Our aim is to tune the strain along [100] under uniaxial stress until the density of TaNbCo6 (P4/mmm) equals 11.641 g/cm³ within 0.007 g/cm³, with every step computed using LDA in SIESTA. For this question we are restricted to runs at -2, -1, 0, +1 and +2 %.

The first run, at 0 %, gives 11.595 g/cm³.

The result up to this point is too low. It is known that stretching a crystal usually lowers its density, so the setting has to be shifted accordingly, and with -1 % the calculation gives 11.640 g/cm³. The run at -1 % gives 11.640 g/cm³, which meets the target of 11.641 g/cm³. In total, two runs were needed.